The aim is to find, among 11 crystals of three elements, one with a bulk modulus of 98.3 GPa to within 7.0 GPa. Each candidate is calculated in turn with MACE-MPA-0 in MACE 0.3.16.

Earlier calculations give the mean nearest-neighbour distance of each candidate:

\begin{tabular}{lr}
\hline
candidate & mean nearest-neighbour distance (Å) \\
\hline
AlCu2Ag (R3m) & 2.60 \\
MnNi2Sb (Heusler) & 2.64 \\
ZrVN2 (P-6m2) & 2.15 \\
Mg2ZrO4 (Imma) & 2.06 \\
TaNb7N8 (Fmm2) & 2.22 \\
ZnSiO3 (Cm) & 1.75 \\
Cu4SeS3 (P3m1) & 2.28 \\
TlAgTe (P4/nmm) & 3.11 \\
Au3Pd5Sn8 (Pm) & 2.77 \\
Ca4ZnO5 (I4/mmm) & 2.27 \\
Ga3InBi4 (Cm) & 2.79 \\
\hline
\end{tabular}

Among crystals of three elements, a larger mean nearest-neighbour distance has mostly gone with a lower bulk modulus in earlier results, and the search uses this as a guide.

Starting with TlAgTe, we obtain 24.6 GPa. To raise the value, the next candidate has a smaller mean nearest-neighbour distance. This is Ga3InBi4 at 2.79 Å, giving 38.0 GPa. The value is short of the target, so we pick AlCu2Ag, whose mean nearest-neighbour distance is smaller at 2.60 Å. The calculation gives 100.9 GPa. That meets the target of 98.3 GPa within the tolerance. The search ends here, after three runs.